At which biaxial strain in the (001) plane does Al3GaIn2N6 (Cm) attain a volume per atom of 12.151 Å³, within 0.040 Å³? The question was addressed by a series of PBE calculations in VASP 6.6.1. No settings other than -3.6, -2.4, -1.2 and 0 % are accessible in the calculations.

Starting at 0 % gave 12.456 Å³. Because stretching a crystal usually gives it more volume, a result that is too high indicates on which side the next setting lies. −2.4 % was therefore run, giving 12.084 Å³.

The target lies between the results at −2.4 % and 0 %, so −1.2 %, between the two, was tried next. It gave 12.272 Å³. Between −2.4 % and −1.2 %, two adjacent settings, the target of 12.151 Å³ is crossed, but neither result is close enough to it. The nearest value is 12.084 Å³, for −2.4 %. By linear interpolation, the target would be reached at about −2.0 %.